**Which of the crystals that contain calcium has the desired effective electron mass**

The aim of this search is to find which of 15 crystals that contain calcium has an effective electron mass of 0.223 mₑ, within 0.030 mₑ. The effective electron mass is calculated with r2SCAN in VASP for one candidate at a time.

The band gap of each candidate, known from earlier calculations, is listed in the table below.

```
candidate            structure  band gap (eV)
CaZn2N2                  P-3m1           1.13
CaCu2GeSe2S2                C2           1.33
CaBrCl                P2_12_12           5.39
CaSe                 CsCl type           1.25
SrCa2AsN                P4/mmm           0.65
SrCa2As2                 P-3m1           1.90
SrCaO2                    R-3m           3.87
CaZn3O4                  I-42m           1.92
CaMg2Se3                 P-3m1           2.88
CaTlBr3       cubic perovskite           3.74
CaCl2                     Pnnm           6.06
RbCa2AsSe                I-4m2           0.66
CaZrO3                    Cmcm           4.15
CaAlInTe2S2                 C2           2.76
Ca3ZnO4                   Cmmm           3.62
```

Earlier results suggest a useful rule for crystals that contain calcium: where the band gap is larger, the effective electron mass is mostly larger as well. The search followed this rule in choosing candidates.

As a starting point, RbCa2AsSe is calculated, giving an effective electron mass of 0.302 mₑ. Since the result lies above the target, the next candidate should have a smaller band gap. This is SrCa2AsN, with 0.65 eV, and its calculation gives 0.203 mₑ. Since this lies within the tolerance, the crystal in question is the one sought, and the search stops after two runs.